Finding a target volume per atom among crystals of space group R-3m that contain nitrogen

The question is which of 13 crystals of space group R-3m that contain nitrogen has a volume per atom of 12.648 Å³, within 0.100 Å³. The volume per atom is calculated for one candidate at a time with SevenNet-l3i5 in SevenNet.

Already available for all candidates is the mean atomic mass, as listed below.

<table>
<tr><th>candidate</th><th>mean atomic mass (u)</th></tr>
<tr><td>Hf2SiGe3N8</td><td>51.07</td></tr>
<tr><td>TiMoN2</td><td>42.96</td></tr>
<tr><td>VMnN2</td><td>33.47</td></tr>
<tr><td>Zr4TiN5</td><td>48.28</td></tr>
<tr><td>Si5PbN8</td><td>32.83</td></tr>
<tr><td>Hf3N2</td><td>112.70</td></tr>
<tr><td>Zr2Hf2C3N</td><td>73.68</td></tr>
<tr><td>Sc3InN4</td><td>38.21</td></tr>
<tr><td>Hf2Ti2CN3</td><td>63.34</td></tr>
<tr><td>Al4InN5</td><td>29.28</td></tr>
<tr><td>Hf2V3N5</td><td>57.98</td></tr>
<tr><td>InAlN2</td><td>42.45</td></tr>
<tr><td>Zr2CN</td><td>52.12</td></tr>
</table>

Earlier results for crystals of space group R-3m that contain nitrogen show that those with a higher mean atomic mass mostly have a larger volume per atom. This was used to guide the choice of candidates. The search is started with Hf3N2. Its volume per atom is found to be 13.986 Å³. Too high a value is found, so the search moves to a lower mean atomic mass. For Zr2Hf2C3N, with 73.68 u, 12.706 Å³ is obtained. Since the result lies within the tolerance of the target, the search among the crystals is ended here, after two runs.